The aim was to find the biaxial strain in the (100) plane at which the mean nearest-neighbour distance of ThSbTe (P4/nmm) reached 3.182 Å, within 0.001 Å. This was done with PBEsol calculations in VASP. The calculations were restricted to the settings -2, -1, 0, +1 and +2 %, and no other values were accessible.

Starting at 0 %, the first result was 3.184 Å. The value so far was too high. Since stretching a crystal usually moves its atoms apart, the next run used -2 %, which gave 3.179 Å. Drawing a straight line through the last two results placed the target near -0.8 %. The closest setting available was -1 %, and it gave 3.182 Å. This was within the tolerance, and the search ended there.